The aim here is to find the pressure that gives Cs2InAgCl6 (Fm-3m) a band gap of 1.00 eV, within 0.01 eV. I ran the calculations with PBE in VASP. Runs can be done at 0, 0.5, 1, 1.5 and 2 GPa and at no other setting.

The first run, at 0 GPa, gave 1.03 eV.

The first run, made at the limit of the available settings, produced a value that was too high. All remaining candidates therefore lay on one side of it, and of these I took 0.5 GPa, which gave 1.00 eV. Since this lies within the tolerance, no further runs were needed. The search took two runs in total.